## Finding a crystal with a wanted longitudinal speed of sound among crystals that contain nitrogen

Among 13 crystals that contain nitrogen, one with a longitudinal speed of sound of 8.98 km/s, within 0.10 km/s, is sought. Candidates are calculated one at a time with MACE-MPA-0 in MACE 0.3.16. The mean atomic mass of each candidate is already known:

```
candidate             mean atomic mass (u)
ZrNb2CrN4 (Cm)                       48.13
Hf3InN4 (Pm-3m)                      88.29
Ta2Nb2CN3 (C2/m)                     75.22
TiNbNO3 (P2_1)                       33.80
Cr6Cu2CN (Fm-3m)                     46.51
HfTiMoN3 (I4mm)                      60.72
Sc2AlN3 (P-3m1)                      26.49
YSc3In2N6 (Cm)                       44.79
Al2InP2N (Pm)                        40.79
TaNb4N5 (Amm2)                       62.26
Zr3Hf2N5 (I4/mmm)                    70.07
BeGeN2 (I-42d)                       27.41
Sc3Al3Ga5BN12 (P31m)                 30.97
```

The choice rests on earlier results for crystals that contain nitrogen, in which a higher mean atomic mass mostly comes with a lower longitudinal speed of sound.

First up is YSc3In2N6, with a result of 7.23 km/s.

That is too low, so a crystal with a lower mean atomic mass comes next: Sc2AlN3, with 26.49 u. It gives 9.82 km/s.

Linear estimate from the last two results: a mean atomic mass of about 32.43 u. The closest remaining candidate is TiNbNO3, at 33.80 u, giving 7.07 km/s.

A straight line through the last two results puts the target at a mean atomic mass of about 28.72 u. Of those left, BeGeN2 comes nearest (27.41 u), and it gives 9.00 km/s.

This crystal is the one that was looked for, so the search ends here.